One candidate at a time, r2SCAN calculations in VASP give the band gap of 9 crystals that contain phosphorus, until one reaches 0.50 eV within 0.07 eV. Before these calculations, all structures had been relaxed with PBEsol. The mean atomic mass of each candidate is already known and is listed below.

\begin{tabular}{lrr}
\hline
candidate & structure & mean atomic mass (u) \\
\hline
SiPbP2 & P3m1 & 74.31 \\
LiZnPTe4 & I-4 & 87.67 \\
V2PNO & P2/m & 32.57 \\
Nb4AsP3 & Cc & 67.43 \\
LaIrP & I4\_1md & 120.70 \\
Ga4AsP3 & R3m & 55.84 \\
B6P & R-3m & 13.69 \\
Al3Ga2InAs3P3 & Cm & 54.41 \\
Al3GaInP5 & Imm2 & 42.04 \\
\hline
\end{tabular}

The choice of candidate follows a trend from earlier results for crystals that contain phosphorus: where the mean atomic mass is higher, the band gap is mostly smaller. First calculated is Al3Ga2InAs3P3. Its band gap comes out as 1.76 eV. Since the value is above the target, a crystal with a higher mean atomic mass is chosen next. This is SiPbP2, at 74.31 u, and it gives 0.51 eV. That is within the tolerance, which ends the search with this crystal.